This section determines the pressure at which the minimum direct gap of Rb2CdPbCl6 (P4/mmm) reaches 2.126 eV, within 0.030 eV. The question is answered by calculations with PBEsol in Quantum ESPRESSO 7.5. Only the settings 0, 1.5, 3 and 4.5 GPa are accessible to calculation.

At 0 GPa, the first run produces a value of 2.316 eV.

A result above the target at the outermost setting leaves only one direction open for the search. The calculation proceeds to 3 GPa, which gives 1.935 eV.

The last two runs, joined by a straight line, indicate the target at roughly 1.5 GPa. The closest setting that can be used is 1.5 GPa, where the result is 2.117 eV.

The value falls within the accepted tolerance, which brings the search to an end after three runs.